Using HSE06 in Quantum ESPRESSO 7.5, we search for the biaxial strain in the (001) plane at which the band gap of TiSiO4 (I-4) equals 5.751 eV, give or take 0.020 eV. Note for reference: the atomic positions and cells were relaxed with PBEsol before these calculations were run. Calculations are available only at -1, 0, +1 and +2 %, so the answer has to be one of these settings.

The first run, at 0 %, gives 5.875 eV.
The result lies above the target, and the direction is not yet known, so we add a run at +2 %. It gives 5.701 eV.
The linear estimate from the last two runs is about +1.4 %. The nearest setting we can use is +1 %, giving 5.793 eV.
No available setting meets the tolerance. The neighbouring settings +1 % and +2 % bracket 5.751 eV, yet both miss it. +1 % comes closest, with 5.793 eV, and linear interpolation puts the target at roughly +1.5 %.